Which of 12 crystals that contain tungsten has a longitudinal speed of sound of 6.55 km/s? A deviation of up to 0.10 km/s is accepted. The longitudinal speed of sound is computed with r2SCAN in the unnamed code, for one crystal after another. For each candidate, the volume per atom is already known from earlier calculations. The table shows these values.

| candidate | volume per atom (Å³) |
|---|---|
| Al5CuRuW (P4/mmm) | 14.1 |
| TaWGe4 (P4/mmm) | 15.5 |
| HfWSi (P3m1) | 17.8 |
| TiAl10W (P312) | 15.5 |
| RuWSi (half-Heusler) | 16.2 |
| AgPtW2 (Pmm2) | 15.7 |
| Ta2WCN2 (P3m1) | 10.7 |
| VWB4 (Pmma) | 8.3 |
| NbWSi4 (Cmmm) | 14.0 |
| PtWMo2 (P4/mmm) | 15.4 |
| CuIrWMo (Pmm2) | 14.3 |
| VW2N3 (P-6m2) | 9.7 |

In earlier results for crystals that contain tungsten, the volume per atom and the longitudinal speed of sound mostly move in opposite directions. Candidates with a larger volume per atom are therefore expected to have a lower longitudinal speed of sound. This guides the choice. The first calculation is for Ta2WCN2. The longitudinal speed of sound is 6.86 km/s. The value is too high. NbWSi4 is calculated next, because its volume per atom of 14.0 Å³ is larger. The result is 7.54 km/s. The result for NbWSi4 moved away from the target, against the rule of thumb. So the volume per atom is not all that counts. The search continues. Since the value is too high, the next crystal needs a larger volume per atom. RuWSi has a volume per atom of 16.2 Å³. Its calculated value is 5.81 km/s. From the two latest results, a linear estimate puts the target at a volume per atom of 15.3 Å³. The next candidate is PtWMo2, whose volume per atom is 15.4 Å³. The calculation gives 5.45 km/s. PtWMo2 breaks the expected tendency. Its result is further from the target than before. The volume per atom is therefore not the only factor. Since the value is too low, the next crystal needs a smaller volume per atom. Al5CuRuW has a volume per atom of 14.1 Å³. Its calculated value is 6.61 km/s. The target of 6.55 km/s is met by this crystal. The search stops after five runs.